Which of 9 crystals of space group P4_2/nmc that contain carbon has a formation energy of 0.187 eV/atom, within 0.004 eV/atom? We compute the formation energy one candidate at a time with PBE in VASP.

The volume per atom of each candidate is known from earlier calculations and listed below.

```
candidate	volume per atom (Å³)
HoFe4C4	9.0
LaFe4C4	9.5
NdCr4C4	10.1
YMn4C4	9.3
SmCo4C4	9.4
YCo4C4	9.2
TmFe4C4	8.9
ErFe4C4	9.0
TmMn4C4	9.2
```

Among crystals of space group P4_2/nmc that contain carbon, a larger volume per atom has mostly gone with a higher formation energy in earlier results. The choice follows this.

For ErFe4C4, the first candidate, the result is 0.112 eV/atom.

Since the value is too low, we pick LaFe4C4 with its larger volume per atom (9.5 Å³) and obtain 0.216 eV/atom.

A straight line through the last two results puts the target at a volume per atom of about 9.4 Å³. Closest among those left is SmCo4C4 (9.4 Å³), which gives 0.180 eV/atom.

The search ends without a match. The results so far and the search rule put the wanted volume per atom between 9.4 Å³ and 9.5 Å³, and no untried candidate falls in that range. The closest result was that of SmCo4C4, at 0.180 eV/atom.